Which pressure brings the volume per atom of HfSi3C4 (P3m1) to 11.552 Å³? We accept results within 0.050 Å³. Each run is done with VASP at the PBE level. Only the settings 0, 5, 10, 15 and 20 GPa are available for runs.

We start at 0 GPa. The result is 11.821 Å³. So far the result is too high. From physics, pressure lowers the volume per atom. The next setting is chosen on the side this points to. 10 GPa gives 11.258 Å³. Drawing a straight line through the last two results gives about 4.8 GPa. The next run is at 5 GPa, the nearest option. The result is 11.523 Å³. That is within the tolerance of the target. The search ends here.